We searched 15 crystals that contain tantalum for a Young's modulus of 474.2 GPa (tolerance 10.0 GPa), calculating one candidate after another with PET-OMAD-S in UPET.

From earlier calculations, the candidates have the following formation energies:

| candidate | formation energy (eV/atom) |
|---|---|
| CaMg14Ta (P-6m2) | 0.12 |
| Ta2WSi3C6 (P3m1) | 0.12 |
| LiTa2AgTe6 (C2/m) | -0.35 |
| Ta8Au (I4/mmm) | -0.03 |
| TiTaNbAl5 (P4/mmm) | -0.31 |
| ZrTiTaSi6 (P2) | -0.61 |
| HfTaC2 (R3m) | -0.19 |
| Zr3Ta2Nb2N7 (R3m) | -1.50 |
| TaRuN (P4/nmm) | -0.73 |
| Ta3B2 (P4/mbm) | -0.72 |
| TaNbSi2 (R-3m) | -0.21 |
| ZrTa2B6 (R-3m) | -0.86 |
| TaNbW2 (Pmmm) | -0.03 |
| TaMoSi (Fmmm) | -0.48 |
| TaWSi2C4 (I-4) | 0.28 |

Earlier results for crystals that contain tantalum suggest that the Young's modulus is mostly lower where the formation energy is higher, and the search uses this as a guide.

1. Starting with TaWSi2C4, we obtain 107.7 GPa.
2. Since the value falls short, we chose ZrTa2B6, with a lower formation energy of -0.86 eV/atom, and obtained 468.6 GPa.

This is the crystal sought, so the search ends here.